Using VASP with r2SCAN, I determine at which pressure the density of SrS (rock salt) is 3.713 g/cm³, to within 0.020 g/cm³. My calculations are restricted to the settings 0, 2, 4, 6 and 8 GPa, so I cannot evaluate any value in between.

My first calculation is at 0 GPa, with a result of 3.592 g/cm³. The last run left the value too low. Given that pressure raises the density, the next setting should be 2 GPa. With it I get 3.722 g/cm³. That meets the target of 3.713 g/cm³ within the tolerance, and the search ends after two runs. Interpolating the results, exactly 3.713 g/cm³ corresponds to about 1.86 GPa.